## Finding the biaxial strain in the (0001) plane that gives Mo2SeS3 (R3m) the wanted volume per atom

The goal is a volume per atom of 17.922 Å³ for Mo2SeS3 (R3m), with a tolerance of 0.040 Å³, and the setting we vary is the biaxial strain in the (0001) plane. Each run is a MACE-MPA-0+D3(BJ) calculation in MACE. The set of possible runs is limited to -3, -2, -1 and 0 %.

So first we try -2 %. That gives 17.698 Å³. The current value is too low. It is known that stretching a crystal usually gives it more volume. Following that, the next setting is -1 %, with a result of 17.942 Å³.

Since this is within the tolerance of the target value, there is no need for another run. If we interpolate between the runs, exactly 17.922 Å³ would come at about -1.08 %.